The aim was a density of 5.022 g/cm³ for GeSnC14 (P-4m2), to within 0.006 g/cm³, by adjusting the biaxial strain in the (001) plane. The calculations used MACE-MPA-0 in MACE 0.3.16. It should be said that the calculations are restricted to -1, -0.5, 0, +0.5 and +1 %.

At 0 %, the calculation gives 5.052 g/cm³. At this point the result is too high. It is known that stretching a crystal usually lowers its density, so the search moves to +0.5 %. This gives 5.025 g/cm³. The result is within the tolerance, which ends the search after two runs.